Sought is the crystal among 14 crystals that contain boron with an elastic constant C33 of 576 GPa, within 20 GPa. The elastic constant C33 is calculated one candidate at a time with PET-OMat-S in UPET.

Values of formation energy already calculated for the candidates are collected in the following table.

| candidate | formation energy (eV/atom) |
|---|---|
| NaAgB2C2 (P-3m1) | 0.160 |
| Al2GaB2N5 (R3m) | -0.836 |
| AlIn2BAs4 (P3m1) | 0.013 |
| Zr2BC (R-3m) | -0.660 |
| In2B2SbAsN2 (R3m) | 0.011 |
| Ti2SnB (P6_3/mmc) | -0.515 |
| Cd3Ge3B2C2 (P-6m2) | 0.879 |
| B2PN (P-4m2) | -0.316 |
| LaMgBN (P4/nmm) | -0.715 |
| BSbP2 (R3m) | 0.206 |
| Ga2InBSb4 (P3m1) | 0.165 |
| NbWB4 (P-6m2) | -0.451 |
| GaIn2B2P5 (R3m) | 0.043 |
| ScIn3B3 (R3m) | 0.452 |

Earlier results for crystals that contain boron show that those with a higher formation energy mostly have a lower elastic constant C33. This is used to guide the choice of candidates.

First, In2B2SbAsN2 is calculated. Its elastic constant C33 is 219 GPa.

Too low. A lower formation energy is chosen next, that of LaMgBN (-0.715 eV/atom), which yields 186 GPa.

The value for LaMgBN departs from the target despite the rule of thumb, indicating that the formation energy is not decisive by itself. The search proceeds. Since the value is too low, Al2GaB2N5 is calculated next for its lower formation energy of -0.836 eV/atom. The result is 592 GPa.

The search among the crystals ends here, since this one fulfils the condition.